### Mean nearest-neighbour distance of CuI (wurtzite) as a function of thickness of a film with (10-10) faces

At which thickness of a film with (10-10) faces does the mean nearest-neighbour distance of CuI (wurtzite) reach 2.5359 Å, within 0.0020 Å? PBEsol calculations in GPAW answer this. The entries for this crystal cover 3.6, 7.3, 10.9 and 14.5 Å and no other settings.

The first run, at 7.3 Å, gives 2.5138 Å. This is too low, and one run does not show which way to go, so a second run is made at 14.5 Å. It gives 2.5474 Å. Runs at 7.3 Å and 14.5 Å bracket the target. A run at 10.9 Å gives 2.5351 Å. The result lies within the tolerance, and the search stops here.